At which biaxial strain in the (100) plane does the band gap of SnSiO4 (Cmmm) reach 5.136 eV, within 0.040 eV? You answer this with G0W0@LDA calculations in ABINIT. You start from structures that were already relaxed with PBEsol. For this task, you pick your runs from -4.5, -3, -1.5 and 0 % and from nothing else.

Run one uses 0 % and returns 4.279 eV.

The first value is too low, and the setting behind it already lies at the edge of the range. The remaining candidates all lie on one side, and −3 % comes next. It yields 4.877 eV.

A straight line through the last two runs reaches the target at about −4.3 %. The nearest available setting is −4.5 %, which gives 5.160 eV.

This lies within the tolerance, so the search stops.